Which of the crystals of space group P3m1 has the wanted minimum direct gap

To find a crystal with a minimum direct gap of 3.15 eV, within 0.10 eV, among 12 crystals of space group P3m1, we calculate the minimum direct gap of the candidates one by one, with PBEsol in PySCF 2.15.1.

For every candidate we already have the mean atomic mass, and the table gives it.

```
candidate   mean atomic mass (u)
Al2InAs3                    65.6
LaYO3                       55.2
Ge2SnSe2S                   75.7
LaScO3                      46.4
LaAlO3                      42.8
GaBN2                       27.1
YAlInN3                     45.5
SiC                         20.0
AlInP2                      50.9
YAlN2                       36.0
Zn2Cd2SeS3                  66.3
Si5SnC6                     27.6
```

For crystals of space group P3m1, earlier results suggest that where the mean atomic mass is higher, the minimum direct gap is mostly smaller. That points us toward the next candidate.

1. We start with Ge2SnSe2S, which gives 0.20 eV.
2. That is too low, so we turn to a crystal with a lower mean atomic mass: YAlN2, whose mean atomic mass is 36.0 u. It gives 2.42 eV.
3. From a linear estimate based on the last two results, the target lies at a mean atomic mass of about 22.9 u. The nearest remaining candidate, SiC with 20.0 u, gives 3.17 eV.

So this is the crystal in question, and no further candidates need to be checked.